Sought is the one among 10 crystals that contain carbon whose mean nearest-neighbour distance equals 2.241 Å within 0.010 Å. Each candidate is calculated in turn with LDA using VASP 6.6.1.

The mean atomic mass, already known, is listed for each candidate below.

| candidate | mean atomic mass (u) |
|---|---|
| TiAlWC (P6_3mc) | 67.7 |
| Si3GeSnC3 (P3m1) | 39.0 |
| V4WCN4 (P3m1) | 45.6 |
| GeC7 (Cm) | 19.6 |
| TaWC2 (P3m1) | 97.2 |
| Ti2GeSnC2 (P3m1) | 51.8 |
| Ta2GeSnC2 (P3m1) | 96.2 |
| ZrTaAlC (P6_3mc) | 77.8 |
| Nb2CN (Pmmn) | 53.0 |
| Nb2BC (R-3m) | 52.2 |

For crystals that contain carbon, earlier results point to a trend: a higher mean atomic mass mostly comes with a larger mean nearest-neighbour distance. The choice of candidates follows it.

1. A first calculation, for Si3GeSnC3, yields a mean nearest-neighbour distance of 1.976 Å.
2. The next candidate, TiAlWC, has a higher mean atomic mass (67.7 u), as the last result was too low. It gives 2.251 Å.

With this crystal found, the search is complete after two runs.